For Y2O3 (R-3c), the mean nearest-neighbour distance is to be brought to 2.205 Å, within 0.002 Å, by choosing the biaxial strain in the (11-20) plane. Calculations with WC in SIESTA at different settings settle the question. Calculations are available only at -2.4, -1.6, -0.8 and 0 %, so the answer has to be chosen from among these settings.

The search opens with a run at 0 %, which gives 2.228 Å. The result up to now is too high. It is known that stretching a crystal usually moves its atoms apart, so the setting should be changed in that sense, and we therefore try -0.8 %, obtaining 2.220 Å. The linear estimate from the last two runs is about -2.30 %, so the next run is at the nearest available setting, -2.4 %. It gives 2.202 Å. The target falls between what -2.4 % and -0.8 % gave, so -1.6 % comes next and gives 2.211 Å. Since no further setting lies between -2.4 % and -1.6 %, and neither of their results is within the tolerance of the target, no setting satisfies the condition. The closest is -2.4 %, which gives 2.202 Å. Linear interpolation between the two results suggests that 2.205 Å would be met at about -2.13 %.